The aim here is to find the share of Ca replaced by Pb at which CaS (rock salt) has a Debye temperature of 450 K, to within 10 K. The runs were done with PET-OMAD-S in UPET. Calculations are available only at the following settings: 0, 25, 50, 75 and 100 %.

A first calculation at 25 % yields 339 K.

This falls short of the target, but a single run cannot tell which way to go. A second run at 0 % gives 454 K.

The search is finished: the result lies within the tolerance, reached in two runs.